Which of 13 crystals that contain tellurium reaches an effective electron mass of 0.309 mₑ within 0.020 mₑ? I address this with rev-vdW-DF2 calculations in VASP 6.6.1, one candidate after another. From earlier calculations, I have the following values of band gap for the candidates.

```
candidate     structure  band gap (eV)
KNaAlGaTe4         I222          0.757
Pb4Bi4Te5Se5         Pm          0.507
AlInTe2           P-6m2          0.531
WMoTe2S2             Cm          0.904
Pb2TeSe          Pmn2_1          0.475
Y2Ge2Te5          P-3m1          0.908
GeBiSbTe4        P2_1/m          0.361
MoTe2               R3m          0.741
CuBiTeCl2          Cmcm          1.200
Mg2Ga2Te2S3       P-3m1          1.126
W3MoTe4S4            Pm          0.468
Ga4TeSe2S            Cm          0.425
TeBr4          I4_1/amd          2.210
```

Earlier results for crystals that contain tellurium show that those with a larger band gap mostly have a larger effective electron mass. I use this trend to guide the choice of the next candidate.

A first calculation for WMoTe2S2 yields 0.555 mₑ. The result exceeds the target. I therefore choose Ga4TeSe2S, whose band gap is smaller at 0.425 eV, and obtain 0.180 mₑ. The last two results, joined by a straight line, place the target at a band gap of roughly 0.590 eV. I take AlInTe2, whose band gap of 0.531 eV is closest, and obtain 0.312 mₑ. I therefore take this crystal as the one I was looking for, since its result meets the target within the tolerance. In total I made three runs.